### Matching a wanted density for Al3GaIn2N6 (P31m) by adjusting the share of Al replaced by Sc

We want the share of Al replaced by Sc at which Al3GaIn2N6 (P31m) has a density of 5.13 g/cm³, to within 0.01 g/cm³. The runs use PBE in VASP 6.6.1. The available settings are 0, 33.3, 66.7 and 100 %. There are no runs at any other setting.

Starting point: 100 %, which gives 4.94 g/cm³.

We started at one end of the settings and landed too low. So the search continues on the only side left, with 66.7 %, giving 5.02 g/cm³.

A linear estimate from the last two runs gives about 21 %. The closest available setting is 33.3 %, and it gives 5.09 g/cm³.

A straight line through the last two runs reaches the target at about 14 %. The nearest available setting is 0 %, which gives 5.13 g/cm³.

Inside the tolerance. The search finishes after four runs.

All runs so far, in the sequence in which they were made, are collected below.

| share replaced (%) | density (g/cm³) |
|---|---|
| 100 | 4.94 |
| 66.7 | 5.02 |
| 33.3 | 5.09 |
| 0 | 5.13 |